Finding the biaxial strain in the (100) plane at which HfSe2 (P2_1/c) reaches a target mean nearest-neighbour distance

Target: a mean nearest-neighbour distance of 2.643 Å ± 0.002 Å for HfSe2 (P2_1/c). Runs with PBE in the unnamed code vary the biaxial strain in the (100) plane until the target is met. Runs are possible only at -2, -1, 0, +1 and +2 %.

The first try uses 0 % and yields 2.669 Å. The current result is too high. It is known that stretching a crystal usually moves its atoms apart. This points to -2 %, which gives 2.644 Å. With this result inside the tolerance, the search ends. It takes two runs in all.